At what thickness of a film with (100) faces does the mean nearest-neighbour distance of YB4 (P4/mbm) reach 1.859 Å, within 0.003 Å? We answer this with calculations using PBE in GPAW 26.7.0. Only the following settings are available for runs: 3.5, 7.1, 10.6 and 14.2 Å.

At 10.6 Å, the starting point, the result is 1.875 Å. We are above the target and do not yet know in which direction the value falls, so a second run is made at 14.2 Å. It yields 1.880 Å. Since the value moved the wrong way, the next setting is 7.1 Å, on the other side. The result is 1.861 Å. Since this is within the tolerance, the search is finished after three runs.